Here we have 10 crystals of space group R-3m, and we want the one whose volume per atom is 16.9 Å³, give or take 0.4 Å³. The volume per atom of each candidate gets calculated with PBEsol in ABINIT, one after the other.

Here is the mean atomic mass of each candidate, which is already known:

```
candidate  mean atomic mass (u)
Ge3Sn3N8                   49.0
AlAg                       67.4
LiAu                      102.0
LuY                       131.9
Ag                        107.9
ScTiH4                     16.1
ZrSiO4                     30.6
MgZnSe2                    61.9
ScGaAs2                    66.1
WMo                       139.9
```

Because earlier results for crystals of space group R-3m show a higher mean atomic mass mostly paired with a larger volume per atom, the mean atomic mass guides which candidate to try.

Our first calculation is for ZrSiO4, which comes to 9.3 Å³. The result lies below the target. The next candidate therefore has a higher mean atomic mass, namely AlAg at 67.4 u, and gives 16.2 Å³. This undershoots. The search turns to LiAu, whose mean atomic mass is higher at 102.0 u. The result is 15.4 Å³. That didn't go as expected. With LiAu we landed further from the target, so clearly the mean atomic mass isn't all that matters. To raise the result, we selected Ag, whose mean atomic mass of 107.9 u was higher, and obtained 16.7 Å³. Here we have it: this crystal is the one we wanted.